We want to find the biaxial strain in the (001) plane that brings the Fermi velocity of CuAu (P4/mmm) to 11.004 ×10⁵ m/s, with a tolerance of 0.040 ×10⁵ m/s, using revPBE+D3(BJ) calculations in Quantum ESPRESSO. Before these calculations, the structures were relaxed with PBE, a different method. We are restricted to the settings -2, -1, 0, +1 and +2 %, and no other runs can be performed.

The first run, at −2 %, gives 10.731 ×10⁵ m/s. With the first setting taken from one end of the range, the value it gives is too low, and so the search can only continue in one direction. Moving on to −1 %, we obtain 10.999 ×10⁵ m/s. This falls within the tolerance, and with it the search ends after two runs in all.